**Finding a crystal with a given formation energy among crystals that contain aluminium**

Among 12 crystals that contain aluminium, which one has a formation energy of -0.543 eV/atom, within 0.060 eV/atom? Calculations with MACE-MPA-0 in MACE 0.3.16 check one candidate at a time. Earlier calculations provide the volume per atom. The table shows it for each candidate.

| candidate | volume per atom (Å³) |
|---|---|
| NaLiAl2O4 (Pc) | 11.859 |
| AlInSe2 (Pmmm) | 24.189 |
| Al2In5As5P2 (R3m) | 26.881 |
| Al2Ga2Sb3N (Pm) | 24.878 |
| Sc2AlN3 (Cm) | 12.381 |
| LaMg2Al3 (P6/mmm) | 21.559 |
| AlNiCu (I4mm) | 12.070 |
| NaAlHg2As2 (Ibam) | 26.019 |
| YSc2Al2GaN6 (C2) | 10.855 |
| La2Al4Cu3Ag3 (Amm2) | 18.956 |
| Al4CoIr (Cmmm) | 15.989 |
| Al2GaIn2Sb5 (Imm2) | 32.174 |

The rule for crystals that contain aluminium is simple. A larger volume per atom mostly comes with a higher formation energy. So volume per atom guides the search.

We begin with LaMg2Al3 and get -0.203 eV/atom. This is too high, so we need a smaller volume per atom. La2Al4Cu3Ag3 has 18.956 Å³. Its result is -0.345 eV/atom. The last two results give a straight line. The target lies at a volume per atom of about 15.326 Å³. Of the candidates left, Al4CoIr is closest (15.989 Å³). It gives -0.555 eV/atom. This crystal fits. The search stops here.